At which pressure does the volume per atom of CdGeO3 (R-3c) come to 10.4 Å³, within 0.1 Å³? This is determined with PET-OMAD-S in UPET 0.3.1. Calculations are available for 0, 5, 10 and 20 GPa only.

The search is started at 20 GPa, which gives 9.5 Å³.

It is known that pressure lowers the volume per atom. As the current value is too low, 5 GPa is run next and gives 10.1 Å³.

The target is estimated at about -2.5 GPa by a straight line through the last two points. A run at 0 GPa, the nearest available setting, gives 10.4 Å³.

The target of 10.4 Å³ is met within the tolerance, and the search is stopped.